Which thickness of a film with (010) faces gives Bi2O3 (P2_1/c) a band gap of 2.04 eV, to within 0.02 eV? PBEsol runs in GPAW settle this. The accessible settings are limited to 4, 8.1, 12.1 and 16.2 Å.

The first run, at 4 Å, gives 3.09 eV. The value from the first run, taken at an end of the range, is too high. This leaves the settings on one side only, and 12.1 Å comes next, giving 2.09 eV. The last step went the right way but not far enough. The next run, at 16.2 Å, gives 2.04 eV. That is within the tolerance. The search stops here, after three runs.